**On the choice of biaxial strain in the (001) plane that gives Ba2ScTaO6 (P4/mmm) a desired mean nearest-neighbour distance**

This section follows a search for the biaxial strain in the (001) plane that gives Ba2ScTaO6 (P4/mmm) a mean nearest-neighbour distance of 2.1609 Å, within 0.0020 Å, the mean nearest-neighbour distance being calculated with PBE in CP2K. Runs are possible at no settings other than -3.6, -2.4, -1.2 and 0 %, so the question can be answered only to within the spacing of this set.

At 0 %, the starting point, the result is 2.1839 Å. It is known that stretching a crystal usually moves its atoms apart. With the current value too high, this fixes the side on which the search must continue, and the run with -1.2 % returned 2.1728 Å. A straight line through the last two runs reaches the target at about -2.5 %. The nearest available setting is -2.4 %, which gives 2.1620 Å. The result falls within the tolerance of the target, and the search is complete after three runs.